Among 12 films that contain calcium, we seek one with a density of states near the Fermi level of 0.591 states/eV per atom to within 0.030 states/eV per atom, calculating the density of states near the Fermi level with PBEsol in VASP for one candidate at a time. For each candidate, the mean nearest-neighbour distance is already available from earlier calculations and is reported below.

```
candidate       crystal structure                     film  mean nearest-neighbour distance (Å)
CaSn(010)                    Cmcm                   22.9 Å                                3.075
CaN2(100)                  I4/mmm                   10.6 Å                                1.613
CaSi(001)                    Cmcm                    5.8 Å                                2.723
Ca2ZnAg(010)                 Amm2                    8.1 Å                                2.849
Ca2AgGe(010)                 Amm2                    5.8 Å                                2.853
Ca2P(10-11)                  R-3m                    3.5 Å                                2.708
Sr2Ca3(110)                     –  10 Å, Sr at the surface                                3.810
CaMgTa2N4(110)                  –   9 Å, Ca at the surface                                2.115
SrCaMg4(10-10)             P6_3mc                   16.5 Å                                3.267
CaIn(100)                  I4/mmm                    7.3 Å                                3.143
CaPd2SbAs(100)                  –   9 Å, Sb at the surface                                2.604
Ca2MgZnPd(100)               Imm2                    8.7 Å                                2.706
```

For films that contain calcium, earlier data suggest that the density of states near the Fermi level is mostly higher where the mean nearest-neighbour distance is larger, which is used to direct the search.

1. We begin with Ca2ZnAg(010), for which the density of states near the Fermi level is 0.769 states/eV per atom.
2. With the value too high, a smaller mean nearest-neighbour distance is sought, and CaPd2SbAs(100) (2.604 Å) is selected. It returns 0.509 states/eV per atom.
3. A linear estimate based on the two latest results gives a mean nearest-neighbour distance of about 2.681 Å. The closest remaining crystal, Ca2MgZnPd(100) (2.706 Å), yields 0.648 states/eV per atom.

The search concludes without identifying a suitable crystal. The data gathered so far, together with the search criterion, place the required mean nearest-neighbour distance in the range 2.604 Å to 2.706 Å, yet no candidate still awaiting calculation lies in this range. The nearest value, 0.648 states/eV per atom, belongs to Ca2MgZnPd(100).